Using PBEsol in VASP, we calculate the elastic constant C13 of 11 crystals that contain magnesium one by one until we find an elastic constant C13 of 45 GPa within 3 GPa.

Before starting, it helps to collect what earlier calculations tell us about the formation energy of each candidate:

| candidate | structure | formation energy (eV/atom) |
|---|---|---|
| Mg3Sb2 | P-3m1 | −0.37 |
| MgZnCd2S4 | R3m | −0.85 |
| BaMgSi | P4/nmm | −0.44 |
| Mg2TiGeO6 | R3 | −2.65 |
| MgCd2Te2Se | P3m1 | −0.60 |
| Mg2PCl | P-6m2 | −0.95 |
| MgHfB2O6 | R-3 | −2.94 |
| CsMg4AsN2 | P4/mmm | −0.45 |
| Na2Mg2SbP | P4mm | −0.53 |
| MgCdO2 | R3m | −1.82 |
| MgZnSe2 | P-4m2 | −0.93 |

What we know from crystals that contain magnesium is that a higher formation energy tends to come with a lower elastic constant C13. The choice of candidates follows from this. The first calculation, for MgCdO2, gives 80 GPa. The value exceeds the target. Next is MgZnCd2S4, with a higher formation energy, namely −0.85 eV/atom. The calculation gives 44 GPa. This is the crystal that meets the target of 45 GPa, so the search is complete.